**Finding the shear strain between [010] and [001] that gives Si3GeO8 (C2) the wanted effective hole mass**

I want to know at what shear strain between [010] and [001] the effective hole mass of Si3GeO8 (C2) comes to 2.407 mₑ, within 0.008 mₑ, and I determine this from WC calculations run in GPAW. The geometries come from an earlier relaxation with PBEsol. I can run the calculation at 0, +1.12, +2.25 and +3.38 % and at no other setting.

A first calculation at 0 % yields 2.343 mₑ.

I began at one end of the available settings. The value was too low, so the only settings left to try were on one side, and I continued with +1.12 %. It gave 2.359 mₑ.

Closer, but still short of the target. Going further, to +2.25 %, gives 2.405 mₑ.

The result is within tolerance of the target, so no further runs are needed. Total: three runs.